# Screening crystals of space group R3m for a target Debye temperature

This section follows a search through 12 crystals of space group R3m for a Debye temperature of 206 K, with a tolerance of 20 K, where each candidate was calculated in turn with PET-OMat-S in UPET 0.3.1. Known from earlier work, the volume per atom of each candidate appears in the table below.

| candidate | volume per atom (Å³) |
|---|---|
| HgZnTe2 | 33.1 |
| GeS | 21.1 |
| Zr2Nb3C2N3 | 11.7 |
| Cd8TeSe4S3 | 29.2 |
| Cd5TeSeS3 | 28.8 |
| Hf2CoCuGe2 | 17.0 |
| Al3GaInP5 | 21.9 |
| Cd4Te2SeS | 32.0 |
| Sc2Al2InN5 | 10.6 |
| Nb3Co7W3 | 13.3 |
| Al5Sb2P3 | 24.3 |
| AlFe4Pd2Bi | 15.0 |

Among crystals of space group R3m, a larger volume per atom has mostly gone along with a lower Debye temperature in earlier results, which served as a guide in this search. The search begins with Sc2Al2InN5, which gives a Debye temperature of 732 K. To bring the value down, the search moves to a larger volume per atom and takes HgZnTe2 (33.1 Å³), which gives 163 K. A linear estimate from the two latest results places the target near a volume per atom of 31.4 Å³, so Cd4Te2SeS, whose volume per atom of 32.0 Å³ is the closest among those remaining, is next. It gives 174 K. Since the result lies below the target, the next candidate has a smaller volume per atom. It is Cd8TeSe4S3, at 29.2 Å³, and it gives 185 K. Drawing a straight line through the last two points gives a volume per atom of roughly 23.9 Å³ for the target, and the nearest remaining candidate, Al5Sb2P3 (24.3 Å³), yields 373 K. A straight line through the last two results puts the target at a volume per atom of about 28.7 Å³. Of the candidates left, Cd5TeSeS3 comes nearest, at 28.8 Å³, and it gives 192 K. This is the crystal that was sought, and the search ends here.